The target is a mean nearest-neighbour distance of 1.9335 Å, within 0.0300 Å. There are 12 crystals that contain titanium to choose from. Candidates are calculated one by one, using LDA in VASP 6.6.1.

For each candidate, the mean atomic mass is known in advance. It is shown below.

| candidate | mean atomic mass (u) |
|---|---|
| Ti2FeS4 (C2/m) | 40 |
| TiPt3 (Cu3Au type) | 158 |
| TiTaRu2 (P4/mmm) | 108 |
| TiNiGe (half-Heusler) | 60 |
| KTi2BiO6 (Pmm2) | 44 |
| TiBr2 (CdI2 type) | 69 |
| Ti5Si3 (P6_3/mcm) | 40 |
| TiSi (Pnma) | 38 |
| Sr2TiSnO6 (P4/mmm) | 44 |
| ZrTi3O8 (Cmmm) | 30 |
| Ti5CN4 (R-3m) | 31 |
| Ti4Si3Ge (R3) | 44 |

The choice is guided by earlier results. In crystals that contain titanium, the mean atomic mass and the mean nearest-neighbour distance mostly rise together. A higher mean atomic mass points to a larger mean nearest-neighbour distance. Start with KTi2BiO6. The calculation gives 1.9915 Å. The value is too high. The next crystal, TiSi, has a lower mean atomic mass: 38 u. It gives 2.4523 Å. TiSi shows the limits of the guide. Its result is further from the target. The mean atomic mass does not explain everything. The search goes on. Since the result lies above the target, the next candidate should have a lower mean atomic mass. The crystal ZrTi3O8, with 30 u, gives 1.9486 Å. The search ends here. This crystal is the one sought.